Calculations with r2SCAN in GPAW 26.7.0 are made for one candidate at a time, to find which of 10 crystals of space group P31c has a band gap of 1.5 eV within 0.2 eV. The table below gives the mean atomic mass, which is known beforehand for each candidate.

| candidate | mean atomic mass (u) |
|---|---|
| Zn3SiGe2C3S3 | 41.81 |
| Si3Ge3N8 | 29.59 |
| Ge3N4 | 39.13 |
| KAlSnO4 | 35.54 |
| Hf3Si3N8 | 52.27 |
| AlGa2Ag3S6 | 56.87 |
| Sn3N4 | 58.88 |
| Zr3Si3N8 | 33.57 |
| Si3N4 | 20.04 |
| KAlSiO4 | 22.59 |

The choice is guided by earlier results for crystals of space group P31c, in which those with a higher mean atomic mass mostly have a smaller band gap.

1. A band gap of 2.4 eV is obtained for the first candidate, Zr3Si3N8.
2. As the value is too high, Zn3SiGe2C3S3 is calculated next, its mean atomic mass being higher at 41.81 u. The result is 1.8 eV.
3. The result exceeds the target, and a candidate with a higher mean atomic mass is therefore chosen, namely Hf3Si3N8 (52.27 u). It yields 2.8 eV.
4. With Hf3Si3N8, the search moves away from the target despite the rule of thumb, indicating that the mean atomic mass is not all that counts. Further candidates are considered. Since the target has been exceeded, Sn3N4 is chosen for its higher mean atomic mass of 58.88 u, and it gives 0.7 eV.
5. A mean atomic mass of about 56.36 u is estimated for the target by a straight line through the last two points. AlGa2Ag3S6, with 56.87 u, comes nearest and yields 1.5 eV.

This crystal is therefore the one sought, and the search is ended.